Progress on finding the strain along [0001] under uniaxial stress that gives K2PdC2 (P-3m1) the wanted maximum zone-centre phonon frequency without LO shift

Our aim was to locate the strain along [0001] under uniaxial stress at which K2PdC2 (P-3m1) has a maximum zone-centre phonon frequency without LO shift of 1758 cm⁻¹, allowing a deviation of 4 cm⁻¹, and we did this through a series of vdW-DF-cx calculations in SIESTA. The calculations could only be carried out at -1.2, 0, +1.2 and +2.4 %, so the answer has to be read from these settings.

A first run at -1.2 % yielded 1848 cm⁻¹.

Since the first result was too high and had come from a setting at the edge of the range, every remaining candidate lay on a single side of it. The search moved to 0 %, and this run gave 1813 cm⁻¹.

Following a straight line through the previous two results, we expected to meet the target at about +1.9 %. The closest available setting, +2.4 %, gave 1758 cm⁻¹.

The result matches the target of 1758 cm⁻¹ within the tolerance, and with three runs made the search was finished.

The table below lists all runs described so far, in the order in which they were made.

\begin{tabular}{lr}
\hline
strain (\%) & max. phonon at Γ, no LO shift (cm⁻¹) \\
\hline
-1.2 & 1848 \\
0 & 1813 \\
2.4 & 1758 \\
\hline
\end{tabular}